For Pt3W (I4/mmm), we want the biaxial strain in the (001) plane at which its mean nearest-neighbour distance equals 2.7503 Å within 0.0030 Å. Runs with PET-OMat-S in UPET 0.3.1 settle this. Only the settings -2.25, -1.5, -0.75 and 0 % were available for the calculations.

Our first run is at -2.25 %, and it comes out at 2.7069 Å.
The value so far is too low. Since stretching a crystal usually moves its atoms apart, the next setting should lie on the side that corrects this, so we try -0.75 %, which gives 2.7484 Å.
Since the result now agrees with the target within the tolerance, no further runs are needed.